Which biaxial strain in the (001) plane gives Al6CuAg (P4/mmm) a density of 4.41 g/cm³ within 0.01 g/cm³? Runs with PET-OMAD-S in UPET 0.3.1 answer this. Runs are possible only at -0.8, 0, +0.8 and +1.6 %.

Run 1 at 0 %: 4.49 g/cm³. +1.6 % comes next, because the value is too high and stretching a crystal usually lowers its density. It yields 4.41 g/cm³. That matches 4.41 g/cm³ within tolerance, and the search stops here, after two runs.